Goal: a minimum direct gap of 4.169 eV, within 0.100 eV, among 10 crystals of three elements. The minimum direct gap comes from PBEsol calculations in VASP, one candidate at a time.

Earlier calculations provide the formation energy for all candidates, listed here.

| candidate | structure | formation energy (eV/atom) |
|---|---|---|
| KLaTe2 | R-3m | -1.4472 |
| Hf2CO6 | C2 | -2.6114 |
| Mg4HgTe5 | R3m | -0.6815 |
| Mg6Te5Se | P3m1 | -0.8746 |
| YAl2N3 | Immm | -1.3072 |
| SnPb5Te6 | C2/m | -0.3566 |
| ZrPtGe | half-Heusler | -1.0352 |
| SrCN2 | R-3m | -0.9127 |
| Ti3Si3N8 | P-6 | -1.2581 |
| Al5InN6 | R3 | -1.2383 |

For crystals of three elements, those whose formation energy is higher have mostly had a minimum direct gap that is smaller, according to earlier results. That guides which candidate comes next.

Starting with SnPb5Te6, the minimum direct gap is 0.391 eV. Too low, so I pick KLaTe2, whose formation energy is lower at -1.4472 eV/atom. Its result is 2.031 eV. The value falls short, so I move to Hf2CO6, where the formation energy is lower (-2.6114 eV/atom). It gives 4.115 eV. This is the crystal that was looked for, so the search ends here.